We want the strain along [100] under uniaxial stress at which TaW3Si8 (C2/m) has a density of 9.64 g/cm³, give or take 0.01 g/cm³. To find it we run PET-MAD-S 1.6 calculations with UPET. What we have to work with is a fixed set of settings, namely 0, +1, +2 and +3 %.

The first run is at 0 %, and it comes out at 9.76 g/cm³. The value so far is too high, and since stretching a crystal usually lowers its density, the next setting to try is +2 %, which gives 9.64 g/cm³. That is close enough, and with two runs made the search is finished.